There are 11 crystals of space group P-3m1 to choose from, and the one wanted has a minimum direct gap of 2.48 eV, to within 0.07 eV. Its minimum direct gap is found by calculations with r2SCAN+rVV10 in the unnamed plane-wave code, done for one candidate after another.

Earlier calculations give the formation energy for every candidate, as shown in the following table.

```
candidate	formation energy (eV/atom)
Ge2Sb2Te5	-0.0857
Sc2Ge2O5	-2.2771
YGa2N3	-0.7166
YAl2N3	-1.4247
SnPb2Te2Se	-0.4753
SnPb2Se3	-0.5931
Ba2Ti3PbO9	-3.1942
Ti3SnPb2O9	-2.5340
GeBi4Te7	-0.2249
Hf3SnS8	-1.5626
YIn2N3	-0.6947
```

For crystals of space group P-3m1, previous calculations suggest that a higher formation energy usually goes together with a smaller value of the minimum direct gap. The search made use of this trend.

The search starts with Ge2Sb2Te5, which gives 0.34 eV. This is too low, so the next candidate has a lower formation energy: Ba2Ti3PbO9, with −3.1942 eV/atom. It gives 2.47 eV. This result is close enough to the target of 2.48 eV, so the search ends with this crystal after two runs.